**Finding a wanted effective hole mass among crystals that contain caesium**

The task is to identify, from 11 crystals that contain caesium, a crystal whose effective hole mass equals 0.27 mₑ within 0.03 mₑ. I proceed candidate by candidate, calculating the effective hole mass with LDA in SIESTA.

Earlier calculations provide the minimum direct gap of every candidate, and I collect them here.

```
candidate,structure,minimum direct gap (eV)
Cs2ZrI5Br,I4mm,1.362
Cs2Pb2Br3Cl3,Cm,1.927
CsNa2As,Heusler,0.651
Cs2CdPbI6,Fm-3m,1.511
Cs2AgBiBr6,Fm-3m,2.204
Cs3TaNb2O9,P4mm,2.467
Cs2PdC2,P-3m1,1.780
CsNa2Sb,Heusler,0.871
Cs2Zn3TeN2,P6/mmm,0.802
CsLiSe,P4/nmm,2.431
CsNa2P,Heusler,1.042
```

My choice is guided by earlier results for crystals that contain caesium, in which those with a larger minimum direct gap mostly also show a larger effective hole mass.

The first candidate is CsNa2Sb, with an effective hole mass of 0.20 mₑ. Too low. The next choice is therefore CsNa2P, with a larger minimum direct gap of 1.042 eV. Its result is 0.27 mₑ. That matches the target of 0.27 mₑ, and the search among the crystals is complete.